Among 11 crystals that contain gallium, we looked for a band gap of 3.37 eV, within 0.10 eV. The band gap was computed with PBEsol+SOC in GPAW 26.7.0 for one candidate at a time. The structures used here had been relaxed with r2SCAN.

The table gives the mean atomic mass, known beforehand for all candidates.

```
candidate,mean atomic mass (u)
YGa2InN4 (I-4),50
GaAlN2 (P3m1),31
Ga4SbN3 (P3m1),55
GaBAs2 (R3m),58
YScGa2N4 (I-4),41
Nb6GaPt (Pm-3),103
GaBAs2 (P-4m2),58
YGaN2 (P3m1),47
Ga2BSbAs2 (P3m1),70
ScAl2GaO6 (P-3m1),26
GaInAs2 (P-4m2),84
```

We guided the choice by a trend seen in earlier results for crystals that contain gallium. Those with a higher mean atomic mass mostly show a smaller band gap.

The first candidate is GaAlN2. Its band gap is 2.91 eV. The result falls short of the target. ScAl2GaO6, with its lower mean atomic mass of 26 u, gives 3.40 eV. The target is met by ScAl2GaO6, at 3.40 eV.